This search concerned the share of C replaced by Si needed for C (diamond) to reach a volume per atom of 6.18 Å³, within 0.70 Å³. The volume per atom was calculated with PBE, using the unnamed plane-wave code. Runs could be performed only at 0, 25, 50, 87.5 and 100 %.

The first value obtained, at 50 %, was 10.50 Å³. Too high a value had been obtained, and with only one run the direction was unclear. At 87.5 %, the second run gave 17.53 Å³. A linear estimate from the last two runs put the target at about 27 %, so the next run was made at the nearest available setting, 25 %. It gave 8.07 Å³. The last step had gone the right way but not far enough, so the next run was made further on, at 0 %. It gave 5.70 Å³. The result lay within the tolerance of the target, so the search for 6.18 Å³ was complete after four runs.

For reference, the runs were gathered in the following table in chronological order.

| share replaced (%) | volume per atom (Å³) |
|---|---|
| 50 | 10.50 |
| 87.5 | 17.53 |
| 25 | 8.07 |
| 0 | 5.70 |